### Films with (11-20) faces: locating a target electron affinity

Among 14 films with (11-20) faces, the one sought has an electron affinity of 3.80 eV, allowing 0.03 eV. Its electron affinity is obtained candidate by candidate with HSE06 in VASP. Relaxed structures served as input, obtained beforehand with PBEsol. Known values of the band gap from earlier calculations are collected for all candidates here.

```
candidate	crystal structure	film	band gap (eV)
MgZnPI(11-20)	P3m1	6.4 Å	2.49
Zn3Cd2SeS4(11-20)	R3m	7.9 Å	3.00
MgZnSe2(11-20)	–	8 Å, Se at the surface	3.33
VGaC2(11-20)	P6_3mc	8.3 Å	1.07
TiSiC2(11-20)	R3m	4.8 Å	0.85
MgZn2CdS4(11-20)	P3m1	9.8 Å	3.57
AlGaInSb3(11-20)	P3m1	8.9 Å	1.30
CuScO2(11-20)	–	10 Å, Sc at the surface	3.50
GeSnTeS(11-20)	R3m	8.3 Å	1.09
Zn2TeS(11-20)	P3m1	8.1 Å	2.97
Zn3CdHgS5(11-20)	R3m	5.9 Å	2.82
Al4C3(11-20)	R-3m	8.3 Å	1.68
MgZnCd2S4(11-20)	P3m1	10.0 Å	3.20
Na6BiSb(11-20)	P-6m2	13.4 Å	0.47
```

Within films with (11-20) faces, earlier results link a larger band gap to a smaller electron affinity in most cases, which guides the choice of candidates.

The first candidate is MgZnCd2S4(11-20), with an electron affinity of 3.49 eV.

The value is below the target. A candidate with a smaller band gap, MgZnPI(11-20) at 2.49 eV, gives 3.21 eV.

Contrary to the rule of thumb, MgZnPI(11-20) lands further from the target. Other factors besides band gap play a part. Since the result falls short of the target, AlGaInSb3(11-20) follows, its band gap being smaller at 1.30 eV. The result is 3.79 eV.

Here the crystal that was looked for is found, and no further candidates are needed.